# Screening films with (110) faces for a target ionisation energy

Among 11 films with (110) faces, we look for one with an ionisation energy of 6.925 eV, within 0.100 eV. The ionisation energy is calculated with HSE06@PBE in GPAW 26.7.0 for one candidate after another. Before these calculations, the structures were relaxed with a different method, PBE. We start from values of band gap that were already calculated for every candidate:

```
candidate,crystal structure,film,band gap (eV)
InSb(110),–,"12 Å, Sb at the surface",0.9
HfO2(110),I4_1/amd,7.1 Å,5.0
CdS(110),–,"15 Å, S at the surface",2.2
Na2S(110),antifluorite,11.6 Å,3.1
LiPN2(110),I-42d,9.7 Å,4.4
GaN(110),zinc blende,8.0 Å,2.6
CsKF2(110),P4/mmm,8.8 Å,6.2
Pb2TeS(110),P4/mmm,6.3 Å,1.3
KCl(110),CsCl type,8.1 Å,5.4
SrCa2F6(110),Immm,6.5 Å,8.4
LiZnN(110),half-Heusler,7.0 Å,1.5
```

We let earlier results for films with (110) faces guide the choice. In those, a larger band gap mostly came with a higher ionisation energy. Our first candidate, KCl(110), has an ionisation energy of 6.537 eV. We fall short of the target, so the next candidate is CsKF2(110), with a larger band gap of 6.2 eV. Its result is 6.913 eV. That is close enough to the target of 6.925 eV, so this crystal is our answer.